At which biaxial strain in the (11-20) plane does the volume per atom of Al2AsP (R3m) come to 21.3 Å³, within 0.1 Å³? I used PBEsol calculations in Quantum ESPRESSO 7.5 to find out. Only the settings -3.6, -2.4, -1.2 and 0 % are open to calculation here.

My first run was at 0 %, and the result is 21.6 Å³.

The current value is too high. From physics, stretching a crystal usually gives it more volume. The next setting is therefore -1.2 %, and there the value is 21.3 Å³.

With this result the search is finished, after two runs in total.